## Selecting from crystals of space group P2_1/m by their transverse speeds of sound

Which of 10 crystals of space group P2_1/m has a transverse speed of sound of 1.716 km/s, within 0.100 km/s? To find out, the transverse speed of sound is calculated with PBE in the unnamed plane-wave code for one candidate at a time.

As a starting point, the mean nearest-neighbour distance of each candidate is taken from earlier calculations and shown in the table.

| candidate | mean nearest-neighbour distance (Å) |
|---|---|
| Sb2Te2S | 2.77 |
| HfTi2N3 | 2.13 |
| Sb2Te2Se | 2.89 |
| BeAl2O4 | 1.72 |
| Ba2Cd2BiAsF2 | 2.76 |
| NiPd2IrGe2 | 2.42 |
| Ni3PdSi4 | 2.31 |
| Y2Si2O7 | 1.74 |
| Y2O3 | 2.26 |
| BeAlGaO4 | 1.73 |

For crystals of space group P2_1/m, earlier results link a larger mean nearest-neighbour distance to a lower transverse speed of sound in most cases. The choice of the next candidate follows this rule.

We begin with Y2Si2O7, which gives 3.855 km/s. With the last value too high, NiPd2IrGe2 is taken next, as its mean nearest-neighbour distance (2.42 Å) is larger. The calculation yields 1.925 km/s. Being too high, the value points to a larger mean nearest-neighbour distance. Accordingly, Sb2Te2S (2.77 Å) is calculated next, giving 1.194 km/s. Below the target as it is, this result calls for a crystal with a smaller mean nearest-neighbour distance. The choice falls on Ba2Cd2BiAsF2, with 2.76 Å, which gives 1.704 km/s. The search ends here. For Ba2Cd2BiAsF2 the value is 1.704 km/s, close enough to 1.716 km/s, and four runs were made in all.